The question is at which biaxial strain in the (001) plane the strain normal to the plane of SrSbSe2F (P4/nmm) reaches 2.06 %, within 0.20 %. Calculations with PBE+D3(BJ) in Quantum ESPRESSO 7.5 answer it. Each run must use one of the settings -2.4, -1.2, +1.2 and +2.4 %.

The first run, at +2.4 %, gives -2.19 %.

The value so far is too low. It is known that a crystal that is stretched in a plane usually gets thinner across it. The next setting is chosen on the side this points to. That setting is -1.2 %. It gives 1.05 %.

A straight line through the last two runs reaches the target at about -2.3 %. The nearest available setting is -2.4 %. It gives 2.07 %.

The tolerance is met. The search is complete after three runs.